We look for the pressure that brings the lattice parameter c of Nb3Mo3C4 (P4mm) to 12.45 Å, with a tolerance of 0.01 Å. The calculations use PBEsol as implemented in CP2K. The choice is restricted to the settings 0, 2.5, 5 and 7.5 GPa, since runs are possible at these values only.

Our first run is at 0 GPa and gives 12.53 Å. It is well established that pressure usually shortens the lattice parameters. With the current value too high, the sensible next choice is 5 GPa, and it yields 12.45 Å. That is within the tolerance, so the search stops here.